At which strain along [001] under uniaxial stress does the maximum atomic spin moment of Cr2SiO4 (Fddd) come to 3.510 μB, within 0.010 μB? This is determined with LDA in CP2K. The geometries were taken from an earlier relaxation with PBE. No settings other than -3, -1.5, 0, +1.5 and +3 % were considered in the runs.

The search is started at 0 %, which gives 3.454 μB. With the value too low and only one run available, the direction is unknown. A second run is therefore made at +3 %, giving 3.548 μB. From the last two runs, a straight line suggests about +1.8 %. The closest setting available is +1.5 %, which yields 3.508 μB. The target of 3.510 μB is met within the tolerance, and the search is stopped.

The table below gives every run in the order performed.

| strain (%) | max. spin moment of an atom (μB) |
|---|---|
| 0 | 3.454 |
| 3 | 3.548 |
| 1.5 | 3.508 |